### A search among crystals of the Cu3Au type for a given mean nearest-neighbour distance

This page tracks a search through 12 crystals of the Cu3Au type for a mean nearest-neighbour distance of 2.5270 Å within 0.0300 Å, with each candidate calculated separately in VASP 6.6.1 at the r2SCAN level.

The following table lists the mean atomic mass of all candidates, which is already available.

| candidate | mean atomic mass (u) |
|---|---|
| YAu3 | 169.95 |
| LiPt3 | 148.05 |
| TiPt3 | 158.28 |
| Ni3Au | 93.26 |
| ScZr3 | 79.66 |
| HfCo3 | 88.82 |
| LuGa3 | 96.03 |
| TaMo3 | 117.20 |
| MnNi3 | 57.75 |
| CaCd3 | 94.33 |
| Ni3Sn | 73.70 |
| AlCo3 | 50.95 |

Earlier results for crystals of the Cu3Au type show that those with a higher mean atomic mass mostly have a larger mean nearest-neighbour distance, and this guides which candidate to try next.

A first calculation for CaCd3 gives a mean nearest-neighbour distance of 3.2629 Å. Because the result is too high, we choose AlCo3 next, whose mean atomic mass of 50.95 u is lower. Its value is 2.5343 Å. Since the result agrees with the target value, 2.5270 Å, within the tolerance, this is the crystal we wanted.